For SiGe3O8 (Cmmm), the biaxial strain in the (001) plane is sought at which the volume per atom equals 9.129 Å³ to within 0.020 Å³. The calculations use PET-OMAD-S in UPET. Only the settings 0, +1, +2 and +3 % are available for runs.

A first run is made at 0 %. It gives 9.008 Å³. It is known that stretching a crystal usually gives it more volume. With the current value too low, this points to +1 % as the next setting, which gives 9.137 Å³. This agrees with the target of 9.129 Å³ within the tolerance. The search stops.